Search among crystals of space group Cmmm for a given minimum direct gap

Among 11 crystals of space group Cmmm, one with a minimum direct gap of 1.41 eV, within 0.04 eV, was sought by calculating candidates in sequence with VASP 6.6.1 and PBE.

The formation energy of each candidate is known from earlier calculations and is listed in the following table.

```
candidate	formation energy (eV/atom)
Ba2SrSn3O9	-2.17
LiInO2	-1.68
HfTiO4	-3.26
Zr2TiSiO8	-3.01
Ba2SrZrTi2O9	-3.18
Sr3CaSe4	-2.05
Zr2HfTiO8	-3.33
Mg3ZnS4	-1.19
YNbO4	-3.06
CaMgF4	-3.69
TiSnO4	-2.32
```

In earlier results for crystals of space group Cmmm, those with a higher formation energy mostly had a smaller minimum direct gap. I relied on this when choosing the next candidate. I began with CaMgF4, which gave 6.67 eV. To bring the value down, I chose Mg3ZnS4, whose formation energy is higher at -1.19 eV/atom. Its result was 1.43 eV. The calculation for Mg3ZnS4 gave 1.43 eV, which meets the target of 1.41 eV.